To find the biaxial strain in the (001) plane that brings the in-plane stress of AlAg2BS4 (I-4) to −1.4 GPa within 0.1 GPa, runs with PBEsol in the unnamed plane-wave code are made at several settings. Runs could be performed at -1.5, -0.75, +0.75 and +1.5 % and at no other settings.

The search begins at +0.75 %, which gives 0.6 GPa. Here the value was too high, and more stretching needs more tensile stress. The next setting chosen on that basis was −0.75 %, giving −0.7 GPa. Drawing a straight line through the last two results puts the target near −1.56 %, so the next run is at −1.5 %, the closest setting available. It gives −1.4 GPa. Since this is within the tolerance of the target value, the search was complete after three runs.